Data on NbW6 (Fmmm): strain along [001] under uniaxial stress and the resulting transverse strain

The question is which strain along [001] under uniaxial stress gives NbW6 (Fmmm) a transverse strain of 0.33 %, within 0.03 %. It is answered by calculations with GFN1-xTB, carried out in tblite. Calculations are available only at the following settings: -1, -0.5, +0.5 and +1 %.

Starting at −0.5 %, the result is 0.16 %.
As the result to date is too low, and because a crystal that is stretched in one direction usually shrinks across it, the search moves to −1 %. This gives 0.32 %.
As this falls within the tolerance, the search is complete.